Which of the crystals of space group P2/m has the desired minimum direct gap?

One at a time, 9 crystals of space group P2/m are examined with WC in FLEUR to find a crystal whose minimum direct gap comes to 1.343 eV, within 0.080 eV. Relaxation of the crystal structures preceded these calculations and was carried out with r2SCAN.

For each candidate, the mean atomic mass is available in advance, as shown here.

```
candidate  mean atomic mass (u)
ScAlIn2N4                  44.7
ScAl2InN4                  33.7
Hf3TiO8                    59.3
LuScIn2N4                  63.2
Nb2O5                      38.0
Mg6ZnCdO8                  28.2
ZrTi3O8                    30.2
PtSnO4                     63.0
Y6ScInN8                   50.3
```

The choice of candidates is guided by a trend seen in earlier results for crystals of space group P2/m, in which a higher mean atomic mass is mostly accompanied by a smaller minimum direct gap. The search starts with Y6ScInN8, which gives 0.443 eV. With the value below the target, ScAl2InN4 is chosen for its lower mean atomic mass of 33.7 u. Its result is 1.864 eV. Linear estimation gives a mean atomic mass of about 39.8 u for the target. Among the candidates left, Nb2O5 lies nearest at 38.0 u, and its result is 2.452 eV. Despite its mean atomic mass, Nb2O5 leaves the value further from the target than before. The guide is imperfect, and the search goes on from here. With the value above the target, ScAlIn2N4 is chosen for its higher mean atomic mass of 44.7 u. Its result is 1.368 eV. That matches the target of 1.343 eV, so this crystal is the one being looked for.